# Screening of crystals of three elements for a chosen shear modulus

This search looks through 11 crystals of three elements for a shear modulus of 109.9 GPa, within 3.0 GPa. I ran SevenNet-0 calculations in SevenNet 0.13.0 for one candidate after another. From earlier calculations I already have the mean nearest-neighbour distance for every candidate, as shown in the following table.

```
candidate         mean nearest-neighbour distance (Å)
MgAuSn (P6_3mc)                                  2.80
Hf2AlN (R-3m)                                    2.42
MgSiP2 (I-42d)                                   2.34
Co3Ni3Ru2 (P4mm)                                 2.51
In2Os2O7 (Fd-3m)                                 2.05
Ca3GeAs (Pm-3m)                                  2.99
HfTiN2 (Cm)                                      2.17
RbNa3F4 (Pm-3m)                                  2.54
Hf8C3N3 (Cm)                                     2.25
MnCo6Pt (P4/mmm)                                 2.51
Co3PdSi8 (Cmmm)                                  2.32
```

To choose among the candidates, I rely on earlier results for crystals of three elements, which show that those with a larger mean nearest-neighbour distance mostly have a lower shear modulus.

1. Starting candidate: Co3Ni3Ru2, result 62.0 GPa.
2. Since the value falls short of the target, I took HfTiN2, whose mean nearest-neighbour distance is smaller at 2.17 Å. The result was 110.5 GPa.

This crystal is the one I was looking for.